Which of these 10 crystals that contain indium has an effective hole mass of 0.63 mₑ, to within 0.02 mₑ? We work through them one at a time with PBEsol in VASP. The table below lists the minimum direct gap of each candidate, taken from earlier calculations.

| candidate | structure | minimum direct gap (eV) |
|---|---|---|
| Al2Ga2InP5 | Imm2 | 1.324 |
| InAlN2 | I-42d | 1.370 |
| Al2InP3 | I-4m2 | 1.689 |
| GaInSeS | Pmn2_1 | 1.284 |
| GaIn2P3 | P3m1 | 0.534 |
| Ga4InP5 | R3m | 1.101 |
| Y2AlIn2N5 | R-3m | 1.619 |
| In5SbP4 | I-4 | 0.320 |
| AlIn4P5 | R3m | 0.891 |
| Zn2Al3InO8 | R-3m | 2.899 |

To pick candidates we lean on earlier results for crystals that contain indium: those with a larger minimum direct gap mostly have a larger effective hole mass.

For In5SbP4, the first candidate, the effective hole mass is 0.07 mₑ.

Too low. The next candidate is Ga4InP5, with a larger minimum direct gap of 1.101 eV, and it gives 0.25 mₑ.

A linear estimate from the last two results points to a minimum direct gap of about 2.750 eV. The closest remaining candidate is Zn2Al3InO8, at 2.899 eV. It gives 1.76 mₑ.

From the two latest results, a straight line gives a minimum direct gap of roughly 1.553 eV. Among those left, Y2AlIn2N5 is nearest with 1.619 eV, and its result is 0.62 mₑ.

Y2AlIn2N5 meets the target with 0.62 mₑ, after four runs.